The question is at which biaxial strain in the (001) plane the effective electron mass of AuBr (P4_2/ncm) comes to 0.733 mₑ to within 0.020 mₑ. It is answered by calculations with PBE+D3 in SIESTA. The protocol allows calculations at -2.4, -1.2, 0, +1.2 and +2.4 % and at no intermediate or further settings.

At 0 % the first result is 0.606 mₑ. With the result below the target and only one point available, a probe at +1.2 % follows and yields 0.671 mₑ. The last two runs, joined by a straight line, place the target at about +2.3 %. At +2.4 %, the nearest setting available, the result is 0.771 mₑ. The target of 0.733 mₑ falls between the results for +1.2 % and +2.4 %, which are neighbouring settings, and no available setting lies between them. Both results miss the tolerance. The better of the two is +2.4 %, with 0.771 mₑ, and a straight-line estimate puts the target at about +1.9 %.

The table below records every run in the sequence in which it was made.

```
strain (%)	electron mass (mₑ)
0	0.606
1.2	0.671
2.4	0.771
```